Aim: find the biaxial strain in the (110) plane at which Li2S (antifluorite) has a static permittivity of 8.38, within 0.05. Method: PBE, run in Quantum ESPRESSO. Runs are possible only at 0, +1.2, +2.4 and +3.6 %.

At 0 %, the first calculation gives 7.76.
Since the first run sat at the edge of the available settings and its value was too low, the remaining settings all lie on one side. Of these, +1.2 % is tried next and gives 8.03.
On a linear estimate the target lies at about +2.8 %. The nearest setting that can be used is +2.4 %. It gives 8.36.
The result is within the tolerance. The search is complete after three runs.